A search through crystals of space group P3m1 for a given band gap

Calculations with WC in SIESTA, one candidate at a time, are used to find which of 11 crystals of space group P3m1 has a band gap of 0.67 eV, allowing 0.10 eV.

Earlier calculations already provide the formation energy of each candidate, listed in the table below.

| candidate | formation energy (eV/atom) |
|---|---|
| Al2GaB3N6 | -1.1142 |
| Mg3ZnSe4 | -1.0884 |
| CsRbHfF6 | -3.7085 |
| Mg3HgSeS3 | -1.1208 |
| InCoNi2Sb | 0.0480 |
| Be3Cd3Se5S | -0.5652 |
| ZnCdTeSe | -0.4238 |
| MgHgTe2 | -0.4814 |
| MgPb2Se2S | -0.8658 |
| Hf3Ti3C4 | -0.7905 |
| WMoN2 | -0.4599 |

The choice is guided by a trend seen in earlier results for crystals of space group P3m1: those with a higher formation energy mostly have a smaller band gap. The first candidate is Al2GaB3N6, and its band gap comes out at 3.46 eV. The value lies above the target. A higher formation energy is needed, and InCoNi2Sb, with 0.0480 eV/atom, gives 0.00 eV. A linear estimate places the target at a formation energy of around -0.1771 eV/atom, so the next candidate is ZnCdTeSe, whose formation energy is -0.4238 eV/atom. It gives 0.74 eV. This result is close enough to the target of 0.67 eV, which makes this crystal the one sought.